Finding a crystal with a target degree of spin polarisation near the Fermi level among crystals of space group R3

We screen 11 crystals of space group R3 for a degree of spin polarisation near the Fermi level of 94.0 %, allowing 4.0 %, with sequential PBEsol calculations in the unnamed code.

For each candidate, the mean nearest-neighbour distance is known from earlier calculations, as the following table shows.

| candidate | mean nearest-neighbour distance (Å) |
|---|---|
| TiIn3O6 | 2.05 |
| Co3RuSi4 | 2.31 |
| TiAl3O6 | 1.88 |
| TiNiBi2Se6 | 2.56 |
| TiFe2BiO6 | 1.98 |
| TiCr3O6 | 1.95 |
| CrCo3Si4 | 2.28 |
| FeRuBi2O6 | 2.07 |
| CrRu3Si4 | 2.36 |
| CrFe3Si4 | 2.26 |
| ScTiAl2O6 | 1.91 |

The choice of candidates follows a trend seen in earlier results for crystals of space group R3. In these, a larger mean nearest-neighbour distance usually comes with a lower degree of spin polarisation near the Fermi level.

For ScTiAl2O6, the first candidate, the calculation gives 100.0 %.

Since the result is too high, the next candidate has a larger mean nearest-neighbour distance. TiCr3O6 (1.95 Å) gives 99.8 %.

To bring the value down, we move to TiFe2BiO6, which has a larger mean nearest-neighbour distance (1.98 Å). Its result is 99.1 %.

The result lies above the target, which points to TiIn3O6 with its larger mean nearest-neighbour distance of 2.05 Å. It yields 38.7 %.

The results to date and the search rule narrow the mean nearest-neighbour distance of the wanted crystal to the range from 1.98 Å to 2.05 Å. No candidate that we have not yet tried falls within it, so the search stops after four runs. The closest value comes from TiFe2BiO6, at 99.1 %.